We look for a crystal with a maximum zone-centre phonon frequency without LO shift of 275.4 cm⁻¹, within 30.0 cm⁻¹. There are 12 crystals of space group P3m1 to choose from. Each candidate is calculated on its own, with PET-OMat-S in UPET.

The mean atomic mass of each candidate is already known. It is listed below.

| candidate | mean atomic mass (u) |
|---|---|
| HfTiVN3 | 53 |
| GaB2SbN2 | 40 |
| CrW2MoN4 | 71 |
| HfVRuN3 | 62 |
| Co4NiRh | 66 |
| AlNi2Cu | 52 |
| VGe2B | 52 |
| NiSnN2 | 51 |
| GaTlBi2 | 173 |
| MgZn2HgS4 | 60 |
| NiPd | 83 |
| InB2PN2 | 33 |

We use a trend from earlier results. In crystals of space group P3m1, a higher mean atomic mass usually comes with a lower maximum zone-centre phonon frequency without LO shift.

We start with NiSnN2. Its maximum zone-centre phonon frequency without LO shift comes out as 522.3 cm⁻¹. The result is too high, so we go to a higher mean atomic mass. The next candidate is NiPd (mean atomic mass 83 u). We get 271.1 cm⁻¹. This value is close enough to 275.4 cm⁻¹. We have found our crystal.